**Choosing among crystals of space group Cmmm to match a set effective electron mass**

Which of 15 crystals of space group Cmmm has an effective electron mass of 0.394 mₑ, to within 0.020 mₑ? Calculations with PBE in SIESTA 5.4.2, one candidate at a time, answer this. Structures were not relaxed in these runs but taken from a prior relaxation with PBEsol. From previous calculations, the minimum direct gap of each candidate is as follows.

| candidate | minimum direct gap (eV) |
|---|---|
| Ca3ZnF8 | 5.990 |
| ZrGeO4 | 1.250 |
| Na6ICl5 | 4.730 |
| Mg3ZnF8 | 6.141 |
| Hf2GeSnO8 | 1.835 |
| SnSiO4 | 1.953 |
| LiLa4AuO8 | 1.687 |
| NbAsO4 | 0.587 |
| NbBiO4 | 1.379 |
| ZnCd3F8 | 3.101 |
| HfSn2Pb3O9 | 2.688 |
| YInN2 | 0.977 |
| HfSnO4 | 2.179 |
| GeSnO4 | 0.739 |
| Hf2SiGeO8 | 1.509 |

For crystals of space group Cmmm, previous results suggest that the effective electron mass is usually larger when the minimum direct gap is larger. This steers the search.

We start with GeSnO4, which gives 0.174 mₑ.

The result is too low. Choosing a larger minimum direct gap, we take SnSiO4, whose minimum direct gap is 1.953 eV, and get 0.286 mₑ.

The last two results, taken on a straight line, reach the target at a minimum direct gap of approximately 3.124 eV. The candidate closest to this value is ZnCd3F8 (3.101 eV), for which the result is 0.426 mₑ.

The linear estimate from the last two results is a minimum direct gap of about 2.839 eV. The closest remaining candidate is HfSn2Pb3O9, at 2.688 eV, which gives 0.376 mₑ.

The result meets the target of 0.394 mₑ, so this is the crystal we wanted.